Target lattice parameter c of Li3AlGa2O6 (C2/m) by varying the share of O replaced by S

We searched for the share of O replaced by S that brings the lattice parameter c of Li3AlGa2O6 (C2/m) to 6.29 Å within 0.02 Å, using PBEsol in VASP. The possible settings are 0, 16.7, 83.3 and 100 %, and no others.

The first run, at 0 %, gives 5.07 Å.

With the first run at an extreme setting and its value too low, the search can only continue to one side. 83.3 % gives 6.28 Å. That is within tolerance, so no further run is needed. The search took two runs.